The question here was which of the 11 crystals that contain gallium reaches a transverse speed of sound of 2.651 km/s to within 0.060 km/s. I used PBEsol in VASP 6.6.1 and calculated the candidates one after the other. The following table shows the mean nearest-neighbour distance of the candidates, as known from earlier calculations.

| candidate | mean nearest-neighbour distance (Å) |
|---|---|
| CaGaSiH (P3m1) | 2.0658 |
| Ga4SbAs2P (Pm) | 2.4340 |
| Ga3In2Sb5 (Imm2) | 2.6827 |
| Al2GaIn3P6 (P3m1) | 2.4253 |
| YScGa2O6 (R3) | 2.0112 |
| Al2GaIn2P5 (Cm) | 2.3968 |
| GaIn5P6 (P3m1) | 2.4945 |
| AlGa2InSb4 (Amm2) | 2.6739 |
| GaHO2 (Pmn2_1) | 1.3804 |
| ScGa2In3N6 (C2/m) | 2.1891 |
| Ga12Mo (Im-3) | 2.7419 |

I chose the next candidate based on earlier results for crystals that contain gallium, where a larger mean nearest-neighbour distance usually comes with a lower transverse speed of sound.

I began the search with CaGaSiH and obtained 3.602 km/s.

This was too high, so I chose a crystal with a larger mean nearest-neighbour distance next: AlGa2InSb4, whose mean nearest-neighbour distance is 2.6739 Å. It gave 2.242 km/s.

A straight line through the last two results puts the target at a mean nearest-neighbour distance of about 2.4910 Å. Of the candidates left, GaIn5P6 (2.4945 Å) comes nearest, and it gave 2.683 km/s.

So this is the crystal I was searching for, and I stopped at this point.